Using SevenNet 0.13.0 at the SevenNet-l3i5 level, we looked for a crystal among 15 crystals that contain aluminium whose formation energy is -0.67 eV/atom, within 0.10 eV/atom, one calculation at a time.

The mean nearest-neighbour distance of each candidate is already known from earlier calculations:

| candidate | mean nearest-neighbour distance (Å) |
|---|---|
| Al4NiCu (P4/mmm) | 2.47 |
| AlAuHgO4 (R3m) | 2.04 |
| TiAl3O6 (R3) | 1.90 |
| Al3Ga3AsP5 (Cm) | 2.38 |
| BaZrAl2O6 (R32) | 2.01 |
| ZrAlWC (P-3m1) | 2.35 |
| NaAlGe (P4/nmm) | 2.80 |
| Al4SbAs2P (P3m1) | 2.48 |
| AlFeCo2 (Heusler) | 2.47 |
| ScAlO3 (Imma) | 1.93 |
| AlInO2 (R-3m) | 2.17 |
| Al2GaInSbN3 (P1) | 2.00 |
| Al7Co4Cu3 (P3m1) | 2.48 |
| TaAl2Ni (I-4m2) | 2.67 |
| AlRh (WC type) | 2.56 |

The choice is guided by earlier results for crystals that contain aluminium: in these, a larger mean nearest-neighbour distance usually comes with a higher formation energy.

1. The search starts with Al7Co4Cu3, giving -0.09 eV/atom.
2. Above the target, hence a smaller mean nearest-neighbour distance: ZrAlWC, with 2.35 Å, gives -0.30 eV/atom.
3. A straight line through the last two results puts the target at a mean nearest-neighbour distance of about 2.12 Å. Of those left, AlInO2 comes nearest (2.17 Å), and it gives -1.97 eV/atom.

The closest result was -0.30 eV/atom, obtained for ZrAlWC. That is not close enough, as the results and the guiding rule indicate a mean nearest-neighbour distance between 2.17 Å and 2.35 Å, and no candidate left untried lies in that range. The search therefore closes without a result.